### Determination of the biaxial strain in the (010) plane at which Hf2SnPbO6 (Amm2) attains a target band gap

The biaxial strain in the (010) plane at which the band gap of Hf2SnPbO6 (Amm2) reaches 2.27 eV, within 0.01 eV, was sought by calculations at the PBE level with SIESTA. Structural relaxation had been performed with r2SCAN before the calculations reported here. For this search, computations are limited to the settings -1, 0, +1 and +2 %.

A first calculation was made at 0 %, yielding 2.30 eV. With the value above the target and only one run available, a second point was required. At +2 %, 2.36 eV was obtained. Drawing a straight line through the last two points yields about -1.0 % for the target. The next run was therefore performed at -1 %, giving 2.27 eV. This lies within the tolerance, and the search is ended.